Among 10 crystals that contain tin, we search for one with an elastic constant C44 of 81.6 GPa within 3.0 GPa, calculating each candidate separately with PET-OMAD-S in UPET 0.3.1. From earlier calculations we already have the volume per atom for every candidate:

| candidate | structure | volume per atom (Å³) |
|---|---|---|
| MgAg2SnS4 | I-4 | 23.2 |
| YAg2Sn | Heusler | 20.6 |
| Ge2SnN4 | R3m | 11.1 |
| Si7Sn5 | P3m1 | 25.5 |
| Si3Ge5Sn2 | R3m | 24.0 |
| Si5Ge3Sn2 | R3m | 23.2 |
| SnSiO4 | I4_1/amd | 10.7 |
| SrSnO3 | cubic perovskite | 13.4 |
| Ag3Sn | Cu3Au type | 18.2 |
| LiMgPtSn | F-43m | 16.5 |

Among crystals that contain tin, earlier results show that the elastic constant C44 is mostly lower where the volume per atom is larger. This rule guides the search.

A first calculation on SnSiO4 returns 87.1 GPa. To bring the result down, the search picks a crystal with a larger volume per atom: Ge2SnN4 (11.1 Å³). It gives 125.2 GPa. For Ge2SnN4, the outcome runs against the tendency, so volume per atom does not account for everything. The search goes on. To bring the value down, LiMgPtSn is calculated (volume per atom 16.5 Å³, larger): 71.8 GPa. To bring the value up, the next candidate has a smaller volume per atom: SrSnO3 (13.4 Å³). It returns 80.2 GPa. Here we have found the crystal in question, and no further run is needed.